The aim is to find which of 8 crystals of space group C2/m has a formation energy of -2.862 eV/atom, within 0.100 eV/atom. The formation energy is calculated for one candidate at a time with PBEsol in VASP. The following table gives the mean nearest-neighbour distance of every candidate. These values come from earlier calculations.

```
candidate	mean nearest-neighbour distance (Å)
Al2GaTe3	2.8413
Zr3Hf2Ti2N7	2.1772
Na6HgSn2	3.0328
Ca2Nb2O7	1.9350
Na3YIn2S6	2.6967
Sr4TiSnO8	2.1084
Ta2Nb4N3	2.1405
MgAl4	2.8521
```

For crystals of space group C2/m, earlier results indicate that the formation energy is mostly higher when the mean nearest-neighbour distance is larger. This rule guided the next choice.

The first candidate is Ca2Nb2O7, with a formation energy of -3.025 eV/atom. The value is below the target, and Sr4TiSnO8, with a larger mean nearest-neighbour distance of 2.1084 Å, is tried next. It gives -2.839 eV/atom. This crystal is therefore the one that was looked for.